Which of 10 films with (100) faces has an ionisation energy of 9.0 eV, within 0.1 eV? We calculate the ionisation energy for one candidate at a time with PBE in VASP. From earlier calculations, the candidates have these band gaps:

```
candidate        crystal structure                    film  band gap (eV)
Na5I2Cl3(100)                 C2/m                   6.1 Å            3.1
In3SbAs2(100)                 Imm2                   4.5 Å            1.3
Cs2SeC2SN2(100)                  –  8 Å, Se at the surface            3.8
SnPbSe2(100)                P4/nmm                   4.3 Å            1.3
AlIn2Cu3O6(100)               C2/m                   7.1 Å            0.2
MgZnF4(100)                P-42_1m                   9.5 Å            4.5
YSc2Al2N5(100)                C2/m                   9.2 Å            0.2
In3SbAsP(100)                 Imm2                   6.6 Å            0.3
GaIn2As2P(100)               I-4m2                   4.2 Å            1.3
Cd2SeS(100)                 Pmn2_1                   4.3 Å            2.0
```

A guide for films with (100) faces: when the band gap is larger, the ionisation energy is mostly higher. Earlier results show this. First comes Cs2SeC2SN2(100), with a result of 5.3 eV. Since the value is too low, the next candidate has a larger band gap. That is MgZnF4(100), with 4.5 eV. Its result is 8.9 eV. The target was 9.0 eV, and this crystal meets it. We stop after two runs.